The band gap of crystals of three elements: finding a suitable crystal

The problem is to find which of 10 crystals of three elements has a band gap of 2.0 eV, within 0.1 eV. The band gap is calculated with PBEsol in CP2K, for one candidate at a time. The crystal structures used here had previously been relaxed with PBE.

For all candidates, the mean atomic mass is known in advance. The values are as follows.

| candidate | mean atomic mass (u) |
|---|---|
| Si3Ge3N8 (Cc) | 29.59 |
| LaFeO3 (R-3c) | 48.55 |
| HfMoN2 (P-3m1) | 75.61 |
| Ti2N2O (Cmc2_1) | 27.95 |
| Co9Rh2Ir (P-62m) | 77.37 |
| MgZn2O3 (P6_3mc) | 33.84 |
| NbRu3O8 (R-3) | 43.68 |
| NbWO4 (Pmn2_1) | 56.79 |
| TaVO4 (Cmmm) | 49.31 |
| AlGa5As6 (C222) | 68.76 |

Earlier results for crystals of three elements show that those with a higher mean atomic mass mostly have a smaller band gap. This guides the choice of the next candidate.

We begin with MgZn2O3, for which the calculation gives 1.1 eV.

This is too low, so a crystal with a lower mean atomic mass is taken next: Ti2N2O, with a mean atomic mass of 27.95 u. It gives 2.0 eV.

This crystal is therefore the one sought, and the search ends here.